# Searching among crystals with the zinc-blende structure that contain selenium for a chosen elastic constant C12

Among 8 crystals with the zinc-blende structure that contain selenium, I looked for one with an elastic constant C12 of 53.2 GPa within 1.0 GPa, calculating the elastic constant C12 with PBEsol in VASP 6.6.1 for one candidate at a time. Earlier calculations provide the volume per atom for each of the candidates. These values are collected in the table below.

```
candidate  volume per atom (Å³)
CuSe                     19.753
BeSe                     16.923
MgSe                     26.152
NiSe                     18.088
HgSe                     29.016
CdSe                     28.234
ZnSe                     22.402
MnSe                     24.595
```

I chose candidates using a trend seen in earlier results for crystals with the zinc-blende structure that contain selenium: those with a larger volume per atom mostly have a lower elastic constant C12.

I began with CuSe and found an elastic constant C12 of 77.1 GPa. That is too high. Moving to a larger volume per atom, I calculated MnSe, whose volume per atom is 24.595 Å³, and found 35.4 GPa. Drawing a straight line through the two most recent points, I expect the target at a volume per atom of roughly 22.528 Å³. I therefore calculated ZnSe, whose volume per atom of 22.402 Å³ is the closest left, and obtained 53.3 GPa. This crystal is therefore the one I was looking for.